### Screening films that contain titanium for a target work function

Which of 13 films that contain titanium has a work function of 3.68 eV within 0.06 eV? The work function is calculated with PBEsol in Quantum ESPRESSO, one candidate at a time.

Earlier calculations give the following values of mean nearest-neighbour distance for the candidates.

```json
[
  {"candidate": "TiW2(11-20)", "crystal structure": "CdI2 type", "film": "11.1 Å", "mean nearest-neighbour distance (Å)": 2.6485},
  {"candidate": "TiNiSi(001)", "crystal structure": "Pnma", "film": "3.5 Å", "mean nearest-neighbour distance (Å)": 2.3191},
  {"candidate": "Ti4Si3C(001)", "crystal structure": "–", "film": "10 Å, C at the surface", "mean nearest-neighbour distance (Å)": 2.3098},
  {"candidate": "Hf2TiMoC4(010)", "crystal structure": "C2/m", "film": "6.3 Å", "mean nearest-neighbour distance (Å)": 2.0633},
  {"candidate": "TiTaRu2(110)", "crystal structure": "P4/mmm", "film": "6.5 Å", "mean nearest-neighbour distance (Å)": 2.6278},
  {"candidate": "TiNbCu2(100)", "crystal structure": "P2/m", "film": "14.4 Å", "mean nearest-neighbour distance (Å)": 2.6144},
  {"candidate": "TiP(11-20)", "crystal structure": "P6_3/mmc", "film": "8.6 Å", "mean nearest-neighbour distance (Å)": 2.3743},
  {"candidate": "HfTi2N3(001)", "crystal structure": "Immm", "film": "13.7 Å", "mean nearest-neighbour distance (Å)": 2.0990},
  {"candidate": "HfTiGe2(010)", "crystal structure": "Amm2", "film": "3.8 Å", "mean nearest-neighbour distance (Å)": 2.6569},
  {"candidate": "HfTi3N2(010)", "crystal structure": "Amm2", "film": "6.9 Å", "mean nearest-neighbour distance (Å)": 2.0514},
  {"candidate": "TiCu2AgW(110)", "crystal structure": "I4mm", "film": "7.7 Å", "mean nearest-neighbour distance (Å)": 2.5784},
  {"candidate": "Hf5TiC6(100)", "crystal structure": "C2/m", "film": "4.8 Å", "mean nearest-neighbour distance (Å)": 2.2201},
  {"candidate": "Ti3Si2C(100)", "crystal structure": "–", "film": "10 Å, C at the surface", "mean nearest-neighbour distance (Å)": 2.2281}
]
```

For films that contain titanium, earlier results indicate that the work function is mostly larger where the mean nearest-neighbour distance is larger. This guides the choice.

First, TiTaRu2(110) is calculated, giving 4.68 eV. The value exceeds the target, so Hf5TiC6(100), with a smaller mean nearest-neighbour distance of 2.2201 Å, comes next and gives 3.66 eV. The search therefore ends here, with this crystal as the one sought.